Finding a crystal with a set Debye temperature among crystals of four elements

Here the question was which of 9 crystals of four elements reaches a Debye temperature of 226.03 K, to within 20.00 K. The candidates were done one after another with PET-OMAD-S in UPET. The table below lists the mean nearest-neighbour distance for each candidate, as known from earlier calculations.

```
candidate           mean nearest-neighbour distance (Å)
AlIn2Sb2As (I-4m2)                               2.6647
Zn4SiSn3P8 (C2)                                  2.3503
Li2TaVSe6 (R3)                                   2.4237
Mg2Zn3Te3Se2 (R3m)                               2.5907
Ga2In2AsN3 (Pm)                                  2.0549
NbWSi2Ge2 (Amm2)                                 2.6596
TiNbAlC (P3m1)                                   2.3079
LuScInN3 (Imm2)                                  2.2650
MgCdGe2O6 (Pmn2_1)                               1.9515
```

A helpful pattern from earlier work on crystals of four elements is that those with a larger mean nearest-neighbour distance mostly have a lower Debye temperature. We can use that to decide which candidate to try.

1. Starting with MgCdGe2O6, the calculated Debye temperature is 625.41 K.
2. That is too high, so the next candidate should have a larger mean nearest-neighbour distance: Mg2Zn3Te3Se2, with a mean nearest-neighbour distance of 2.5907 Å. It gives 215.14 K.

This is close enough to the target of 226.03 K, so the search ends here, after two runs.